We search 12 crystals of three elements for one with a maximum zone-centre phonon frequency without LO shift of 666.5 cm⁻¹ to within 20.0 cm⁻¹, computing each candidate in turn with PBEsol in the unnamed code. Each candidate's mean atomic mass, known in advance, is given in the table.

| candidate | mean atomic mass (u) |
|---|---|
| GaBP2 (P-4m2) | 35.62 |
| AlGa5N6 (R3) | 38.30 |
| Mg3Pt3As4 (P-43m) | 95.78 |
| TiMoSi (Fmmm) | 57.30 |
| Ga2CuIr (P4/mmm) | 98.80 |
| InNi2Ag (F-43m) | 85.02 |
| Zn5Se4S (R3m) | 67.48 |
| LaIn2N3 (P-3m1) | 68.43 |
| RbScO2 (P6_3/mmc) | 40.61 |
| SiCO4 (P2_1) | 17.35 |
| TiWO4 (Imm2) | 49.28 |
| NaZn2Ge2 (I4/mmm) | 59.80 |

The choice of the next candidate follows a trend seen in earlier results for crystals of three elements: a higher mean atomic mass mostly accompanies a lower maximum zone-centre phonon frequency without LO shift.

The search begins with SiCO4. Its calculated maximum zone-centre phonon frequency without LO shift is 1221.2 cm⁻¹. To lower the result, the search moves to a higher mean atomic mass with NaZn2Ge2 (59.80 u), which gives 251.8 cm⁻¹. A straight line through the last two results puts the target at a mean atomic mass of about 41.64 u. Of the remaining candidates, RbScO2 comes nearest (40.61 u) and gives 589.9 cm⁻¹. From a straight line through the latest two points, the target corresponds to a mean atomic mass of about 36.26 u. We calculate GaBP2 (35.62 u), the closest match, and obtain 674.2 cm⁻¹. After four runs, this crystal is identified as the one sought.